This search goes through 11 crystals of space group C2/m that contain oxygen, calculating one volume per atom at a time with PBE in GPAW, until one comes within 0.10 Å³ of 14.04 Å³. Here are the candidates with their mean atomic mass, which is known in advance.

```
candidate   mean atomic mass (u)
Ge3SnO8                     38.7
TiNb3O8                     37.9
Zn2P2O7                     27.7
Mg2ZnCd3O6                  45.6
LuAlO3                      50.0
Sr2ZrGeO6                   43.5
Ta2O5                       63.1
Sc2NbCoO6                   33.8
Mg4ZrSiO8                   24.6
Cu7AgO4                     51.4
In2Ge2O7                    44.3
```

We can narrow the search with a trend seen in earlier results for crystals of space group C2/m that contain oxygen: those with a higher mean atomic mass mostly also have a larger volume per atom.

We begin with Sc2NbCoO6. Its volume per atom comes out as 12.22 Å³. Too low. The next choice is Sr2ZrGeO6, with a higher mean atomic mass of 43.5 u, and it yields 12.74 Å³. The value falls short of the target, so we go to a higher mean atomic mass. For LuAlO3 (mean atomic mass 50.0 u), the result is 11.72 Å³. With LuAlO3, the value moved away from the target. The rule of thumb does not hold here, which means the mean atomic mass is not all that counts. We continue. Since the result is below the target, we look for a higher mean atomic mass. Ta2O5, at 63.1 u, gives 18.56 Å³. From a linear estimate, a mean atomic mass of about 54.4 u should hit the target. Of the remaining crystals, Cu7AgO4 is closest at 51.4 u, and its result is 14.07 Å³. Cu7AgO4 gives 14.07 Å³, close enough to 14.04 Å³, and the search is complete.